### Determination of the share of N replaced by C that yields a target lattice parameter a in BN (wurtzite)

We determine the share of N replaced by C at which the lattice parameter a of BN (wurtzite) reaches 2.5482 Å to within 0.0004 Å, using PBEsol calculations performed with VASP. Runs could be performed exclusively at 0, 4.17, 6.25 and 12.5 %, and no intermediate settings were considered.

The search starts at 0 % and returns 2.5425 Å.

A result that is too low at the outermost setting leaves only one direction open. The subsequent run therefore used 4.17 %, for which the value was 2.5467 Å.

The straight line through the preceding two runs meets the target at roughly 5.7 %. At the nearest available setting, 6.25 %, the result is 2.5483 Å.

This falls within the tolerance, and the search is accordingly concluded.